The question is which of 13 crystals of four elements has a minimum direct gap of 1.40 eV, within 0.03 eV. The minimum direct gap is calculated with rVV10 in the unnamed code, one candidate at a time.

Below is the volume per atom of each candidate, taken from earlier calculations.

```json
[
  {"candidate": "H4SeCN2 (P2_12_12)", "volume per atom (Å³)": 11.8},
  {"candidate": "Ge4Sn4Te9S3 (P1)", "volume per atom (Å³)": 32.4},
  {"candidate": "WMo3Te6Se2 (Imm2)", "volume per atom (Å³)": 25.4},
  {"candidate": "Ge7SnSe7S (Pm)", "volume per atom (Å³)": 25.2},
  {"candidate": "Ge2Sn2Se3S (Pm)", "volume per atom (Å³)": 26.2},
  {"candidate": "Sc3BiTe2Se4 (Cm)", "volume per atom (Å³)": 28.0},
  {"candidate": "Ga2GeSb2S7 (P3m1)", "volume per atom (Å³)": 22.1},
  {"candidate": "Pt3SnSe4S4 (P2/m)", "volume per atom (Å³)": 21.6},
  {"candidate": "As2TeH4C (P2_1/c)", "volume per atom (Å³)": 18.9},
  {"candidate": "AlGaBN3 (P-3m1)", "volume per atom (Å³)": 13.9},
  {"candidate": "WMoTeS3 (P2_1/m)", "volume per atom (Å³)": 20.7},
  {"candidate": "WMoSeS3 (P3m1)", "volume per atom (Å³)": 19.2},
  {"candidate": "Mo4Te3Se4S (Pm)", "volume per atom (Å³)": 23.0}
]
```

Among crystals of four elements, a larger volume per atom has mostly gone with a smaller minimum direct gap in earlier results. That guided the choice here. For Mo4Te3Se4S, the first candidate, the result is 0.79 eV. The result is below the target, so I took As2TeH4C, with a smaller volume per atom of 18.9 Å³. It gives 1.11 eV. A linear estimate through the last two results puts the volume per atom at about 15.2 Å³. The nearest remaining crystal, AlGaBN3 at 13.9 Å³, gives 1.42 eV. So this crystal is the one that was wanted, and no further candidates need to be checked.